**Searching crystals of space group P3m1 for a target density**

I looked for a crystal among 12 crystals of space group P3m1 with a density of 5.7 g/cm³, give or take 0.1 g/cm³. Each candidate was calculated in turn with PBEsol in Quantum ESPRESSO.

This table gives the mean atomic mass of each candidate, known before the search.

```
candidate,mean atomic mass (u)
MnZn5O6,39.82
Zn5CdS6,52.64
Y3Al2InN6,43.30
Mn2PdSe2S,67.72
Si5Sn3,62.07
CuAgB2H8,16.76
LaAlP2,56.96
ZnHg3Se2S2,111.15
In3Sb2As,110.48
VWSi2C4,42.37
TiSi2GeO8,25.39
ZnGeAsP,60.98
```

For crystals of space group P3m1, earlier results point to a pattern: a higher mean atomic mass usually comes with a higher density. That is what I went by here.

The first candidate is Si5Sn3, and its density comes out as 4.2 g/cm³.

Below the target, so I went to a higher mean atomic mass. In3Sb2As (110.48 u) gives 5.7 g/cm³.

That matches the target of 5.7 g/cm³ within the tolerance, so this crystal is the one, found after two runs.